## Picking one of the crystals of space group Pmm2 that contain palladium by its mean nearest-neighbour distance

I was looking for one among 11 crystals of space group Pmm2 that contain palladium with a mean nearest-neighbour distance of 2.8123 Å, to within 0.0100 Å. Each candidate was calculated in turn in CP2K using PBEsol. For every candidate the mean atomic mass was already available, as listed below.

| candidate | mean atomic mass (u) |
|---|---|
| CoPdBiAs | 112 |
| Au3Pd | 174 |
| Hf2PdPtSiGe | 127 |
| Co2Pd2BiSbAs2 | 101 |
| ZnIn2Pd | 100 |
| Cu5PdSn2 | 83 |
| Zr2PdPtSiGe | 97 |
| ZnPdPb2 | 147 |
| NiCu4PdSn2 | 82 |
| ZnHg2Pd | 143 |
| NiPdSiGe | 66 |

I relied on a trend seen in earlier results for crystals of space group Pmm2 that contain palladium: a higher mean atomic mass mostly came with a larger mean nearest-neighbour distance. First I calculated Cu5PdSn2. Its mean nearest-neighbour distance was 2.6296 Å. That was too low, so I took a crystal with a higher mean atomic mass next: ZnHg2Pd, with a mean atomic mass of 143 u. It gave 2.7776 Å. A straight line through the last two results put the target at a mean atomic mass of about 157 u. Of the crystals left, ZnPdPb2 came nearest (147 u), and it gave 2.7703 Å. The step to ZnPdPb2 led away from the target, against expectation, so the mean atomic mass did not tell the whole story. The search continued. Since the value was too low, I went for Au3Pd, with a higher mean atomic mass of 174 u. It came out at 2.8084 Å. With this crystal inside the tolerance, the search was complete after four runs.